The task is to pick out, among 9 crystals of space group P2_1/c, one with a Debye temperature of 417.26 K, within 10.00 K. Each candidate is calculated in turn with PBE in VASP 6.6.1.

Previous calculations supply the starting point here, namely the mean nearest-neighbour distance of each candidate:

| candidate | mean nearest-neighbour distance (Å) |
|---|---|
| WMoC | 2.11 |
| Mg3N2O8 | 1.53 |
| HgSb4 | 2.84 |
| RuSb4 | 2.68 |
| TaPO | 2.18 |
| RuAs4 | 2.46 |
| GeS2O6 | 1.61 |
| FeTeS | 2.39 |
| HfO2 | 2.08 |

In earlier calculations on crystals of space group P2_1/c, a larger mean nearest-neighbour distance has mostly been accompanied by a lower Debye temperature, which gives the search a sensible direction.

1. First in line is FeTeS, with a calculated Debye temperature of 406.89 K.
2. The value lies below the target. A smaller mean nearest-neighbour distance is needed, and TaPO, with 2.18 Å, gives 282.30 K.
3. With TaPO, the value went the wrong way, which shows that the mean nearest-neighbour distance is not the only thing that matters. Even so, the search carries on. Since the value is below the target, the search moves to a crystal with a smaller mean nearest-neighbour distance, namely GeS2O6 (1.61 Å), which gives 422.36 K.

With that, the target of 417.26 K is met within the tolerance, and the search has found its crystal after three runs.